This section asks what pressure brings the mean nearest-neighbour distance of LaLuAl2O6 (P-3m1) to 1.9259 Å. A tolerance of 0.0030 Å applies, and the calculations use PBEsol in VASP 6.6.1. No settings other than 0, 5, 10, 15 and 20 GPa can be run.

Starting at 20 GPa, the calculation returns 1.8872 Å. Because pressure usually brings the atoms closer together, the search can respond to a value that is too low in a definite way. It continues with 15 GPa. That run gives 1.8989 Å. Drawing a straight line through the two latest points places the target near 3.5 GPa. The run is made at 5 GPa, the nearest available setting, and gives 1.9255 Å. This meets the target of 1.9259 Å within the tolerance. Three runs were needed in total.